Using MACE-MPA-0 in MACE 0.3.16, I searched 11 crystals that contain carbon for an elastic constant C12 of 62 GPa, within 7 GPa, one calculation at a time. I started from earlier calculations, which provide the formation energy of every candidate, as listed below.

```
candidate	structure	formation energy (eV/atom)
CrAlWC	P6_3mc	-0.1729
TiNbCN	P4mm	-1.0715
Ga2CO	R-3m	-0.1767
Nb2WCN2	P3m1	-0.5783
TiCrC	P3m1	-0.3931
NbWSiC	R3m	-0.2032
In4C3	R-3m	1.0412
TiCr2WC2	P4mm	-0.3519
Ta8C5	R-3m	-0.6058
HfNbC2	P-3m1	-0.3276
NbMoSiC	P3m1	-0.2056
```

For crystals that contain carbon, earlier results show a clear tendency: a higher formation energy mostly comes with a lower elastic constant C12. I let this guide the choice.

I began with TiCr2WC2 and got 259 GPa.

The result is above the target, so I picked In4C3, whose formation energy is higher at 1.0412 eV/atom. It gives 66 GPa.

This crystal fits the target of 62 GPa, and I stopped there after two runs.